We look for a crystal with an effective electron mass of 1.24 mₑ, allowing 0.03 mₑ. There are 12 candidates, all crystals that contain lanthanum. The calculations use r2SCAN in VASP, one candidate at a time. We already have the minimum direct gap of each candidate from earlier calculations. They are listed below.

```
candidate   structure  minimum direct gap (eV)
LiLaTa2O7       I-4m2                      3.0
LaLuO3           C2/m                      4.4
La2LuAl3O9       Cmmm                      4.1
NaLi2LaBi2      P-3m1                      1.2
La2TaNbO8          P2                      4.2
LaLuMgO4         I4mm                      3.5
KLaZr2O6         Pmm2                      4.0
LaScZnO4         I4mm                      1.8
KLaHf2O6         Pmm2                      4.3
La2Ti2O7        Fd-3m                      3.3
LaAgO2           R-3m                      3.4
LaTeCl         P4/nmm                      1.0
```

Earlier results for crystals that contain lanthanum show that a larger minimum direct gap mostly goes with a larger effective electron mass. We use this to choose. The calculation for La2Ti2O7 comes first. It gives an effective electron mass of 0.94 mₑ. The result is below the target. We pick a crystal with a larger minimum direct gap. This is KLaZr2O6, at 4.0 eV. It gives 0.71 mₑ. The rule of thumb did not hold for KLaZr2O6. Its result moved away from the target. The minimum direct gap is not all that counts. The search goes on. To bring the result up, we choose LaLuO3, whose minimum direct gap is larger at 4.4 eV. The calculation gives 1.25 mₑ. This crystal matches the target. The search ends.